Aim of this series: the pressure giving W (bcc) a lattice parameter a of 3.155 Å within 0.002 Å, found from runs with PBE in Quantum ESPRESSO. We could run the calculations at 0, 4, 8 and 12 GPa, and at no other settings.

Run 1 was made at 4 GPa and gave 3.169 Å. The value so far was too high. Since pressure usually shortens the lattice parameters, the next run used 12 GPa, on the side this pointed to, and gave 3.144 Å. A linear estimate placed the target at about 8.5 GPa. The run was made at 8 GPa instead, as the nearest possible setting, and gave 3.156 Å. The result lay within the tolerance, so the search stopped there.